## Finding the strain along [0001] under uniaxial stress for a target band gap in Si3N4 (P6_3/m)

This search concerns Si3N4 (P6_3/m) and its band gap. The target is 5.36 eV, with a tolerance of 0.03 eV. The setting to vary is the strain along [0001] under uniaxial stress, and the runs use HSE06@PBE in GPAW. All structures had already been relaxed with PBE. This is a different method from the one used for the values. We can run calculations at the following settings only: 0, +0.75, +1.5 and +2.25 %.

The search starts at 0 %. The result is 5.72 eV. With the starting setting at the edge of what is available and its result above the target, the search can only proceed in one direction. It moves to +1.5 %, where the calculation returns 5.38 eV. This is within the tolerance of the target. The search stops here.